Using LDA in GPAW, we look for the share of Sb replaced by P that brings the band gap of InAlSb2 (R3m) to 0.481 eV, within 0.020 eV. We're limited here, because the only settings available for a run are 0, 16.7, 50, 83.3 and 100 %.

Beginning at 0 %, the result is 0.417 eV.

An extreme setting was tried first, and its value is too low. The search therefore moves to the remaining side, starting with 16.7 %, which yields 0.467 eV.

That result is within the tolerance, and the search ends.